# The longitudinal speed of sound of crystals that contain zirconium and a search for a target value

Among 13 crystals that contain zirconium, I look for one with a longitudinal speed of sound of 6.521 km/s, allowing 0.100 km/s either way. Each candidate is calculated separately with MACE-MPA-0 in MACE 0.3.16.

I do not need to calculate the mean atomic mass. It is known for all candidates and listed here.

```
candidate     structure  mean atomic mass (u)
Sr2ZrSnO6          Amm2                 48.12
Zr3VN4             Cmmm                 47.58
ZrVH4              R-3m                 24.37
ZrHf2SnO8          C2/m                 57.91
ZrTaNb5N7            Cm                 59.63
ZrV2Si6            C222                 40.18
Zr3HfC2N2          Pmm2                 63.02
ZrFe6Si3Ge3        P3m1                 56.03
YZr3         Cu3Au type                 90.64
Ba3Zr2HfO9       P4/mmm                 61.13
ZrNiO3              R-3                 39.58
Zr2Ni2SiGe       Pmn2_1                 66.76
Zr2TaAlW4        P4/mmm                140.72
```

Among crystals that contain zirconium, a higher mean atomic mass mostly goes with a lower longitudinal speed of sound, as earlier results show. This tells me which candidate to try.

The first candidate is Ba3Zr2HfO9. Its longitudinal speed of sound comes out as 6.384 km/s. That is too low, so I turn to a crystal with a lower mean atomic mass: ZrHf2SnO8, whose mean atomic mass is 57.91 u. It gives 6.530 km/s. That matches the target of 6.521 km/s, and I stop after two runs.